### Finding the strain along [010] under uniaxial stress that gives InPO4 (Pnma) a chosen transverse strain

We seek the strain along [010] under uniaxial stress at which InPO4 (Pnma) has a transverse strain of 0.647 %, to within 0.060 %, and we use r2SCAN in VASP 6.6.1 to find it. The setting must come from the list -2.4, -1.2, +1.2 and +2.4 %, as these are the only values at which a run is possible.

The first run, at +1.2 %, gives −0.301 %. So far the value is too low. Given that a crystal that is stretched in one direction usually shrinks across it, the search turns to −2.4 %, where the calculation yields 0.623 %. With this value inside the tolerance, the search stops. It takes two runs in all.